We look for the biaxial strain in the (001) plane at which the density of Co7Pt (Fm-3m) reaches 10.89 g/cm³, within 0.01 g/cm³, and answer this with r2SCAN calculations in VASP. We restrict the search to 0, +1, +2 and +3 %, since the setup allows runs at these settings only.

The first result is 10.76 g/cm³, at +2 %. The last run leaves the value too low. It is known that stretching a crystal usually lowers its density. Accordingly, the next run takes +1 %, giving 10.82 g/cm³. By a linear estimate, the target lies at about -0.2 %. The run at 0 %, the nearest available setting, gives 10.89 g/cm³. The value is close enough to 10.89 g/cm³, so no further runs follow.